# Tuning the shortest interatomic distance of PbTe (rock salt) by adjusting the isotropic strain

The question here is at which isotropic strain the shortest interatomic distance of PbTe (rock salt) reaches 3.235 Å, within 0.004 Å. We answer it with r2SCAN calculations in the unnamed code. The available settings for this search are -2.5, -1.5, -1 and 0 %, so the answer has to be taken from these alone.

The first run, at 0 %, gives 3.267 Å. With the value too high, the choice of the next setting follows from the fact that stretching the lattice lengthens the bonds. Accordingly, -1 % is tried next, and it yields 3.234 Å. The result is close enough to the target of 3.235 Å, and the search stops after two runs.